Here is a search problem. Which of these 11 crystals of space group P-43m has a mean nearest-neighbour distance of 2.616 Å to within 0.030 Å? We answer it with GPAW at the rSCAN level, one candidate after another.

For every candidate the mean atomic mass is already known. Here it is:

```
candidate	mean atomic mass (u)
Ge3C5	34.7
TaCu3Se4	85.9
SiC7	14.0
Al4As3P	45.5
Ga3AlN4	36.5
Al3GaP4	34.3
TaCu3S4	62.5
TaCu3Te4	110.2
Si3Ge5	55.9
Ga4As3P	66.8
Ge7C	65.1
```

Among crystals of space group P-43m, a higher mean atomic mass has mostly gone with a larger mean nearest-neighbour distance in earlier results, which tells us where to look.

Starting with Si3Ge5, we get 2.413 Å. This is too low, so a crystal with a higher mean atomic mass is chosen next: Ga4As3P, with a mean atomic mass of 66.8 u. It gives 2.417 Å. Being below the target, the result points to a higher mean atomic mass. For TaCu3Se4 (mean atomic mass 85.9 u), the calculation gave 2.445 Å. Since the result is too low, TaCu3Te4 comes next. Its mean atomic mass of 110.2 u is higher. The calculation gives 2.608 Å. This crystal meets the target, and we have found it after four runs.